Which of 11 crystals of space group I-4 has an effective electron mass of 0.840 mₑ, within 0.050 mₑ? We calculate the effective electron mass with PBE in GPAW 26.7.0, one candidate at a time. The structures used here come from an earlier relaxation with PBEsol. Here is the minimum direct gap of each candidate, as found in earlier calculations.

| candidate | minimum direct gap (eV) |
|---|---|
| SiPbO4 | 2.39 |
| HfSi4C5 | 1.97 |
| SiSnS4 | 2.27 |
| SiPbS4 | 1.04 |
| SiGeS4 | 2.61 |
| SiGe5N8 | 2.37 |
| ZrSi4C5 | 2.00 |
| ZnGa2Se4 | 1.58 |
| Zr2HfTiO8 | 3.55 |
| AlGaCu2Se4 | 0.55 |
| AlGaAg2S4 | 1.48 |

Among crystals of space group I-4, a larger minimum direct gap mostly goes with a larger effective electron mass, according to earlier results. That helps us pick the next candidate.

Our first calculation is for SiGe5N8. It gives 0.259 mₑ. That is too low. So next we pick a crystal with a larger minimum direct gap: SiGeS4, at 2.61 eV. It gives 0.809 mₑ. The search is over after two runs: this crystal is the one we were looking for.